Among 11 films that contain ruthenium, a crystal is sought whose density of states near the Fermi level equals 0.41 states/eV per atom, within 0.02 states/eV per atom. Each candidate is calculated in turn with r2SCAN in the unnamed code. Known from earlier calculations, the mean nearest-neighbour distance of the candidates is as follows.

```json
[
  {"candidate": "SrRu2As2(100)", "crystal structure": "I4/mmm", "film": "6.2 Å", "mean nearest-neighbour distance (Å)": 2.570},
  {"candidate": "RuWO4(100)", "crystal structure": "Cmmm", "film": "13.6 Å", "mean nearest-neighbour distance (Å)": 1.911},
  {"candidate": "Pd2Ir7Ru5Si14(110)", "crystal structure": "–", "film": "15 Å, Pd at the surface", "mean nearest-neighbour distance (Å)": 2.448},
  {"candidate": "RuSi(110)", "crystal structure": "CsCl type", "film": "10.2 Å", "mean nearest-neighbour distance (Å)": 2.473},
  {"candidate": "Zr3TiRuW2Si2(010)", "crystal structure": "–", "film": "12 Å, Ti at the surface", "mean nearest-neighbour distance (Å)": 2.570},
  {"candidate": "Nb8Ru(101)", "crystal structure": "I4/mmm", "film": "12.3 Å", "mean nearest-neighbour distance (Å)": 2.683},
  {"candidate": "ThRu2B2(001)", "crystal structure": "Fddd", "film": "10.0 Å", "mean nearest-neighbour distance (Å)": 2.196},
  {"candidate": "Zr3PtRuW2Si2(010)", "crystal structure": "–", "film": "12 Å, Pt at the surface", "mean nearest-neighbour distance (Å)": 2.590},
  {"candidate": "LuRu2Si2(100)", "crystal structure": "I4/mmm", "film": "8.3 Å", "mean nearest-neighbour distance (Å)": 2.480},
  {"candidate": "V2Ru3Ge2(11-20)", "crystal structure": "R3m", "film": "6.2 Å", "mean nearest-neighbour distance (Å)": 2.465},
  {"candidate": "Al3NiRu(110)", "crystal structure": "I4mm", "film": "8.6 Å", "mean nearest-neighbour distance (Å)": 2.460}
]
```

Previous results show a trend within films that contain ruthenium: a larger mean nearest-neighbour distance mostly goes with a higher density of states near the Fermi level. The search uses this to choose.

The search starts with LuRu2Si2(100), whose density of states near the Fermi level is found to be 0.60 states/eV per atom. Too high a result leads to ThRu2B2(001), a candidate with a smaller mean nearest-neighbour distance (2.196 Å). The calculation gives 0.34 states/eV per atom. Too low a result leads to Al3NiRu(110), a candidate with a larger mean nearest-neighbour distance (2.460 Å). The calculation gives 0.40 states/eV per atom. Since its value falls within the tolerance, this crystal is the one sought.